At which strain along [001] under uniaxial stress does the volume per atom of RbNaHI (P4mm) come to 33.99 Å³, to within 0.03 Å³? This question is addressed through PBE+D3 calculations carried out in SIESTA. The runs are restricted to -1, 0, +1 and +2 %, and no other settings are available.

The initial run was made at 0 % and produced 33.80 Å³.

It is established that stretching a crystal usually gives it more volume. Given that the value so far is too low, the next setting to examine is +2 %, and its result is 34.23 Å³.

A linear estimate from the last two results places the target at about +0.9 %. The run was made at +1 %, the closest setting available, and yielded 34.01 Å³.

The result is within the tolerance, so no further runs are required.